Which of 9 crystals that contain gallium has a density of 9.4 g/cm³, to within 0.2 g/cm³? The density is calculated for one candidate at a time, with PBE in VASP. We already know the mean atomic mass of all the candidates. The values are listed below.

| candidate | structure | mean atomic mass (u) |
|---|---|---|
| GaTl2 | P6/mmm | 159 |
| Al2GaN3 | P6_3mc | 28 |
| TaGa2 | F-43m | 107 |
| Ga4BAs3 | I-42m | 64 |
| Ga2Se | P6_3/mmc | 73 |
| Ga3InN4 | P-4m2 | 48 |
| NdGaO2 | P6/mmm | 61 |
| Ga3AsP2 | P-4m2 | 58 |
| GaSn4S3 | P4/nmm | 80 |

In earlier results for crystals that contain gallium, crystals with a higher mean atomic mass have usually had a higher density. The search makes use of this trend.

The first candidate is Ga4BAs3, whose density comes out at 5.1 g/cm³.

This is too low, so the next candidate should have a higher mean atomic mass: GaTl2, with 159 u. It gives 9.3 g/cm³.

This crystal meets the requirement, so no further candidates need to be checked.